Task: find which of 11 crystals that contain lanthanum has a formation energy of -0.405 eV/atom, within 0.100 eV/atom. The formation energy is calculated for one candidate at a time, with PBE in GPAW 26.7.0.

The candidates and their mean nearest-neighbour distance, as found in earlier calculations, are as follows.

| candidate | structure | mean nearest-neighbour distance (Å) |
|---|---|---|
| La2Be3As4 | P-6m2 | 2.393 |
| LaPt2B | P6_222 | 2.377 |
| Li3La | P4/mmm | 3.171 |
| LaYO3 | P-3m1 | 2.355 |
| LaAuO2 | R-3m | 2.144 |
| LaMn2Si2 | I4/mmm | 2.539 |
| LaTaPb2O6 | C2/m | 2.146 |
| La2LuInO6 | R3 | 2.241 |
| La2AlRuO6 | P4/mmm | 2.083 |
| RbKLa2Sn4O12 | I4/mmm | 2.209 |
| La2LuAlO6 | P4/mmm | 2.120 |

Guide for the choice: among crystals that contain lanthanum, a larger mean nearest-neighbour distance has mostly come with a higher formation energy in earlier results.

The first run is on La2LuInO6. It gives -2.890 eV/atom. The result is below target. We move to a larger mean nearest-neighbour distance and pick Li3La (3.171 Å). Result: 0.273 eV/atom. Too high. We choose LaMn2Si2, with a smaller mean nearest-neighbour distance of 2.539 Å. It gives -0.545 eV/atom. The search ends here without a match. The expected mean nearest-neighbour distance lies between 2.539 Å and 3.171 Å. This follows from the data collected and the rule used to pick candidates. The untried candidates all lie outside this range. LaMn2Si2 came closest, with -0.545 eV/atom.